The search is for one of 13 films that contain arsenic with an ionisation energy of 5.04 eV, give or take 0.05 eV. Each candidate is calculated in turn with HSE06 in VASP 6.6.1. The crystal structures were relaxed beforehand with r2SCAN, a different method from the one used for these values.

Earlier calculations already give the band gap of each candidate, as listed below.

```
candidate            crystal structure                     film  band gap (eV)
KSnAs(10-10)                    P6_3mc                    3.6 Å           1.14
In2SbAs(110)                     I-42d                    6.7 Å           0.81
Al2Ga3Sb4As(100)                  Imm2                    4.3 Å           1.53
Al7As5P2(110)                        –   14 Å, P at the surface           1.51
AlAs(110)                            –  14 Å, As at the surface           1.54
Ga2AgAsSe2(100)                  I-4m2                    8.0 Å           0.41
AlGa4Sb2As3(11-20)                 R3m                    8.3 Å           1.48
In3SbAsP(100)                     Imm2                   10.9 Å           1.14
Al3GaBiAs3(11-20)                  R3m                    8.3 Å           1.36
Ga2In3Sb2As3(11-20)                R3m                    8.6 Å           1.42
Al4SbAsP2(11-20)                   R3m                    4.1 Å           2.66
Al4GaAsP4(11-20)                   R3m                    5.8 Å           1.10
InAs(110)                  zinc blende                   10.8 Å           1.26
```

Among films that contain arsenic, a larger band gap has mostly gone together with a higher ionisation energy in earlier results. That helps decide which candidate to try. Our first calculation, for Al3GaBiAs3(11-20), gives 5.17 eV. The result is above the target, so we turn to a crystal with a smaller band gap, namely InAs(110) (1.26 eV), which gives 5.24 eV. Contrary to the rule of thumb, InAs(110) takes us further from the target. The band gap is clearly not the whole story, but the search continues. As the value is too high, the next candidate should have a smaller band gap. For Al4GaAsP4(11-20), with 1.10 eV, the calculation gives 5.97 eV. With Al4GaAsP4(11-20), the value moved away from the target rather than toward it. The band gap is a guide, not the whole answer, so we carry on. Since the value is too high, Ga2AgAsSe2(100) is calculated next for its smaller band gap of 0.41 eV. The result is 4.79 eV. A linear estimate from the last two results points to a band gap near 0.56 eV. Of those still untested, In2SbAs(110) is closest at 0.81 eV, and it comes out at 5.07 eV. This is the crystal we were looking for.